The search concerns Si3N4 (Fd-3m) and asks which biaxial strain in the (001) plane brings its volume per atom to 8.401 Å³, within 0.007 Å³. The answer is obtained from CHGNet 0.3.0 calculations in the chgnet package. Calculations are available only at -1, -0.5, 0, +0.5 and +1 %.

The search begins at 0 %, where the result is 8.417 Å³.

Stretching a crystal usually gives it more volume, as is known. As the value so far is too high, the search continues with -0.5 %, which produces 8.382 Å³. Although 8.401 Å³ lies between the results for -0.5 % and 0 %, which are adjacent among the available settings, both results lie outside the tolerance. The best available setting is therefore 0 %, with 8.417 Å³. Linear interpolation between the two gives approximately -0.23 % as the point where the target would be met.